Calculations with PBEsol in Quantum ESPRESSO were used to determine at which share of Li replaced by Zn the density of Li (hcp) comes to 7.83 g/cm³, within 0.40 g/cm³. Runs are available at 0, 12.5, 50, 75 and 100 % and at no other settings, which means the setting in question can only be one of these.

The search begins at 75 %, where the result is 6.25 g/cm³. This is too low, and since one run alone does not show which way to go, a second run is made at 50 %, giving 4.23 g/cm³. From a straight line through the last two runs, the target should be reached at about 95 %. The next run is therefore made at 100 %, the nearest setting available, and gives 7.81 g/cm³. This lies within the tolerance, so the search ends here after three runs.